The aim here is to find, among 12 crystals that contain oxygen, one with a degree of spin polarisation near the Fermi level of 84 % to within 1 %. Each candidate gets its own r2SCAN calculation in the unnamed code, one after the other. The crystal structures were relaxed beforehand with PBEsol. The mean atomic mass is already known for every candidate and is listed below.

| candidate | structure | mean atomic mass (u) |
|---|---|---|
| Ca2TiVO6 | P4/mmm | 27.50 |
| Pr2TiZnO6 | Fm-3m | 49.11 |
| Pr2TiNiO6 | Fm-3m | 48.44 |
| Ca2TiCrO6 | P4/mmm | 27.60 |
| CaIrO3 | Cmcm | 56.06 |
| Lu2TiCoO6 | Fm-3m | 55.27 |
| MgCuO2 | R-3m | 29.96 |
| Gd2TiCoO6 | Fm-3m | 51.73 |
| CrSbO3 | P4mm | 44.35 |
| CdCu2SnO4 | P-3m1 | 52.78 |
| Ba2VSbO6 | Pm | 54.34 |
| Ba2VBiO6 | Pm | 63.06 |

We lean on earlier results for crystals that contain oxygen, in which a higher mean atomic mass mostly goes together with a lower degree of spin polarisation near the Fermi level.

Our first calculation, for Gd2TiCoO6, gives 13 %. To bring the value up to the target, we chose a crystal with a lower mean atomic mass, namely Ca2TiCrO6 at 27.60 u. The result is 100 %. From the last two points, a straight line suggests a mean atomic mass of about 32.04 u. We picked MgCuO2, the closest remaining candidate at 29.96 u, and got 100 %. That is too high, so we moved to a crystal with a higher mean atomic mass: CrSbO3, at 44.35 u. It gives 84 %. This is the one we were looking for, found after four runs.